Among 8 films with (110) faces, which has an electron affinity of 3.78 eV? We accept a deviation of 0.10 eV. The electron affinity comes from PBEsol calculations in CP2K, one candidate at a time. Earlier calculations give the band gap of each candidate:

| candidate | crystal structure | film | band gap (eV) |
|---|---|---|---|
| SiC(110) | zinc blende | 7.7 Å, H-capped | 1.973 |
| CsKCl2(110) | – | 9 Å, Cs at the surface | 3.983 |
| SiGe(110) | zinc blende | 9.8 Å, H-capped | 1.099 |
| Li3Sb(110) | Fm-3m | 6.9 Å | 0.655 |
| TiO2(110) | – | 12 Å, O at the surface | 2.201 |
| Y2Si2O7(110) | C2/m | 16.1 Å | 4.283 |
| SrF2(110) | fluorite | 8.2 Å | 5.765 |
| Li3ICl2(110) | I4/mmm | 13.7 Å | 4.676 |

In films with (110) faces, a larger band gap tends to come with a smaller electron affinity. Earlier results show this, and it steers the next pick. The first calculation, for Li3ICl2(110), gives an electron affinity of 1.70 eV. The value is too low. Next comes SiC(110), whose band gap is smaller, at 1.973 eV. It gives 3.02 eV. This lies below the target. We move to a smaller band gap and pick SiGe(110) (1.099 eV). It gives 3.44 eV. The result falls short of the target, so a smaller band gap is needed. Li3Sb(110) has 0.655 eV and gives 3.75 eV. This crystal fits. No further candidate is needed.